# Reaching a target strain normal to the plane for Sr2Ca2As2O (Cmm2) by varying the biaxial strain in the (100) plane

At which biaxial strain in the (100) plane does the strain normal to the plane of Sr2Ca2As2O (Cmm2) reach -1.07 %, within 0.10 %? We answer this with PBEsol calculations in VASP. Runs are only possible at the following settings: -2, -1, +1 and +2 %.

At +1 %, the starting point, the result is -0.56 %.

So far the value is too high. Since a crystal that is stretched in a plane usually gets thinner across it, the next run moves to the side that this points to, with +2 %, and gives -1.09 %.

With the result inside the tolerance around the target of -1.07 %, the search is complete.

By interpolation between the runs, -1.07 % itself corresponds to about +1.96 %.